We seek the strain along [110] under uniaxial stress at which Mg2SeS (P4/mmm) has a minimum direct gap of 2.12 eV, to within 0.01 eV. The minimum direct gap is calculated with PBEsol using VASP. Consider only -1.5, -0.75, 0, +0.75 and +1.5 %, since runs at any other setting are not possible here.

At 0 %, the calculation yields 2.21 eV. The first value lies above the target. A second run at -1.5 % is needed to find the direction, and it yields 2.23 eV.

The last step went the wrong way. The next run is therefore at +0.75 %, on the other side, and gives 2.16 eV. Drawing a straight line through the last two results puts the target near +2.04 %. The closest setting available is +1.5 %. It gives 2.12 eV. The result is within the tolerance of the target value, so no further run is needed. The search took four runs.